**A worked search: Debye temperature across crystals of three elements**

The task is to find a crystal with a Debye temperature of 512.13 K among 10 crystals of three elements. A result within 10.00 K counts. We run PET-OMat-S+D3(BJ) in UPET, one candidate at a time.

We already know the volume per atom of every candidate from earlier calculations. Here they are.

```
candidate         structure  volume per atom (Å³)
Al6GaP7               I-4m2                 20.25
Cd2TeSe                 R3m                 31.64
Ga2InSb3               C222                 30.79
CdHg5S6                P31m                 25.85
Ga2InP3                P3m1                 21.94
RbMgSb               P4/nmm                 32.86
CaLiH3     cubic perovskite                  8.92
Ga4In3As7               R3m                 25.37
In2GeTe               I-42d                 32.88
CdHg4Te5              I-4m2                 35.09
```

We can use a trend seen in crystals of three elements. Those with a larger volume per atom mostly have a lower Debye temperature. Candidate one is CdHg4Te5, with a result of 140.63 K. To bring the value up, the next candidate has a smaller volume per atom: Ga2InP3 (21.94 Å³). The result is 356.99 K. With the result below the target, the search moved to Al6GaP7, whose volume per atom is smaller at 20.25 Å³, and obtained 518.52 K. This crystal is the one we were looking for.